Using PBEsol in Quantum ESPRESSO 7.5, we vary the strain along [001] under uniaxial stress for ZrAl (P4/mmm) until its transverse strain comes to -0.55 %, within 0.05 %. Runs are possible only at the following settings: -1.6, -0.8, +0.8 and +1.6 %.

At -1.6 %, the first result is 0.52 %. Because a crystal that is stretched in one direction usually shrinks across it, a value that is too high calls for -0.8 % next. This run gives 0.26 %.

A linear estimate from the last two runs puts the target near +1.69 %. We run at +1.6 %, the closest setting available, and get -0.53 %. The result lies within the tolerance, and the search is done after three runs.